Calculations with LDA in VASP determine the strain along [1-100] under uniaxial stress at which the density of LaAlO3 (R-3c) comes to 6.65 g/cm³, within 0.01 g/cm³. Settings other than 0, +0.8, +1.6 and +2.4 % are not available.

A first run at 0 % yields 6.74 g/cm³.

The value so far is too high. Since stretching a crystal usually lowers its density, the next setting is +1.6 %, which gives 6.69 g/cm³.

A linear estimate from the last two runs puts the target near +2.88 %. The closest setting available is +2.4 %, which gives 6.66 g/cm³.

This meets the target within the tolerance, and no further runs are needed.